Among 9 crystals that contain zirconium, one is sought whose Debye temperature equals 552.60 K within 20.00 K. The candidates are calculated one after the other with PBEsol in the unnamed plane-wave code.

Already known for all candidates is the mean atomic mass, listed in the table below.

| candidate | mean atomic mass (u) |
|---|---|
| Zr3WSi2 (Fmm2) | 86 |
| Ba3Zr2HfO9 (P-3m1) | 61 |
| ZrPb2 (Cmcm) | 169 |
| ZrTiSi3Ge (C2) | 49 |
| ZrCoGe2 (P4/nmm) | 74 |
| ScZrN2 (Pmmn) | 41 |
| ZrTaGe2 (R-3m) | 104 |
| ZrZnO3 (R-3) | 41 |
| ZrNbCN (I4_1md) | 53 |

The choice is guided by earlier results for crystals that contain zirconium: where the mean atomic mass is higher, the Debye temperature mostly takes a smaller value.

The first crystal calculated is ZrTaGe2, with a result of 319.96 K. As the value falls short of the target, the next candidate should have a lower mean atomic mass. This is ZrNbCN, at 53 u, which gives 714.85 K. The last two results suggest, by a linear estimate, a mean atomic mass of about 74 u. ZrCoGe2 is closest among those left, at 74 u. It yields 438.67 K. The last two results, joined by a straight line, point to a mean atomic mass of about 65 u. The nearest candidate left is Ba3Zr2HfO9 (61 u), which gives 513.72 K. The search therefore ends without a match. On the evidence of the results so far and the rule that guided the search, the wanted crystal should have a mean atomic mass between 53 u and 61 u, yet none of the untried candidates falls within that interval. The closest value obtained was that of Ba3Zr2HfO9, at 513.72 K.